The transverse speed of sound across crystals of space group C2: finding a match

In this exercise we look among 10 crystals of space group C2 for one with a transverse speed of sound of 4.464 km/s, within 0.080 km/s. The transverse speed of sound is calculated for one candidate at a time with PET-MAD-S 1.6 in UPET.

Earlier calculations already give the volume per atom for each candidate, as listed in the following table.

| candidate | volume per atom (Å³) |
|---|---|
| In2AsP | 27.039 |
| MgZn3Si2Sn2N8 | 11.875 |
| ZnGa4CdSe8 | 25.192 |
| Nb4As3P | 17.157 |
| Sc3Ga2InN6 | 10.899 |
| ZrTiSi2Ge2 | 16.259 |
| CaMgZn2Sn2Se8 | 28.721 |
| Ta3NbP4 | 15.777 |
| Al2Ga2Bi2SbP | 28.032 |
| Cd2Si2AsP3 | 21.877 |

The choice of candidates is guided by earlier results for crystals of space group C2, in which a larger volume per atom mostly comes with a lower transverse speed of sound.

The calculation for Ta3NbP4, our first candidate, yields 3.148 km/s. Since we are below the target, the next candidate should have a smaller volume per atom. We choose Sc3Ga2InN6, whose volume per atom is 10.899 Å³, and get 4.435 km/s. The search among the crystals is complete, since this one meets the target of 4.464 km/s.